The aim is to find the pressure at which Ti4CN3 (Pm-3m) has a lattice parameter a of 4.213 Å, to within 0.003 Å. Calculations use PET-MAD-S 1.6 in UPET. The choice of setting is limited to 0, 2.5, 5, 7.5 and 10 GPa.

At 0 GPa, the first run gives 4.267 Å. So far the value is too high. We know that pressure usually shortens the lattice parameters. The search therefore moves to 5 GPa and obtains 4.240 Å. Drawing a straight line through the last two results gives about 10.0 GPa. At 10 GPa, the nearest setting, the result is 4.213 Å. This value is within the tolerance of the target. The search took three runs in total.